Locating the biaxial strain in the (001) plane at which SrCuO2 (Cmcm) attains a given mean nearest-neighbour distance

To establish the biaxial strain in the (001) plane that gives SrCuO2 (Cmcm) a mean nearest-neighbour distance of 2.037 Å (tolerance 0.001 Å), a series of PBE calculations was performed with VASP. Runs are available at -1.5, -1, -0.5 and 0 % and at no other settings.

At 0 %, the initial run gave a value of 2.055 Å. It is known that stretching a crystal usually moves its atoms apart. With the current value too high, the search moved to −1 %, where the result was 2.037 Å. The result is within the tolerance, and no further runs were needed. In total the search took two runs.